How the pressure sets the lattice parameter a of TiC (rock salt)

At what pressure does the lattice parameter a of TiC (rock salt) reach 4.233 Å, to within 0.003 Å? Calculations with PET-OMAD-S in UPET 0.3.1 answer the question. Any answer has to come from a short list, since runs are available at 0, 3, 6 and 12 GPa and nowhere in between.

At 3 GPa, the starting point, the result is 4.278 Å. At this point the value is too high. It is well established that pressure usually shortens the lattice parameters, so 6 GPa is the sensible next step. It gives 4.265 Å. If the last two results are joined by a straight line, the target lies at about 13.4 GPa. The nearest setting available, 12 GPa, gives 4.233 Å. Close enough to the target of 4.233 Å, that result ends the search.